The question here is which of 11 crystals of the Cu3Au type that contain silver has an elastic constant C12 of 97.26 GPa, within 3.00 GPa. The elastic constant C12 is calculated one candidate at a time with PBEsol in VASP.

Earlier calculations give the formation energy for every candidate, as shown in the following table.

\begin{tabular}{lr}
\hline
candidate & formation energy (eV/atom) \\
\hline
Al3Ag & 0.020 \\
AgMo3 & 0.383 \\
Ag3Au & -0.048 \\
Ag3Pt & 0.014 \\
Fe3Ag & 0.354 \\
TaAg3 & 0.632 \\
InAg3 & -0.061 \\
AgAu3 & -0.051 \\
Cu3Ag & 0.075 \\
NiAg3 & 0.180 \\
Ti3Ag & 0.069 \\
\hline
\end{tabular}

Earlier results for crystals of the Cu3Au type that contain silver show that those with a higher formation energy mostly also have a higher elastic constant C12. This was used to guide the choice of candidates.

The first calculation is for TaAg3 and gives 145.65 GPa. This is too high, so the next candidate has a lower formation energy: Fe3Ag, with 0.354 eV/atom. It gives 161.48 GPa. The result for Fe3Ag does not follow the rule of thumb and lies further from the target. This means that other things besides the formation energy play a part, and the search goes on. Since the result is above the target, a crystal with a lower formation energy is chosen next. This is Ag3Pt, whose formation energy is 0.014 eV/atom, and it gives 138.88 GPa. The value is too high. The next choice is therefore InAg3, which has a lower formation energy of -0.061 eV/atom, and its result is 95.50 GPa. With this value inside the tolerance, this crystal is the one that was looked for.